# Finding the biaxial strain in the (001) plane at which WMoO6 (P2_1/m) reaches a target density

For WMoO6 (P2_1/m), which biaxial strain in the (001) plane brings the density to 6.09 g/cm³, within 0.01 g/cm³? We calculate it with rev-vdW-DF2, using VASP. The settings we can actually compute are 0, +1, +2 and +3 %, and no others.

The first calculation is at 0 %, and it gives 6.12 g/cm³. The value so far is too high. Since stretching a crystal usually lowers its density, the next setting to try is +2 %, and it gives 6.06 g/cm³. From the last two runs, a straight line gives about +1.0 %. Closest available is +1 %, which gives 6.09 g/cm³. This is close enough to 6.09 g/cm³, within the tolerance. The search ends after three runs.

All the runs so far appear below, from first to last.

```
strain (%),density (g/cm³)
0,6.12
2,6.06
1,6.09
```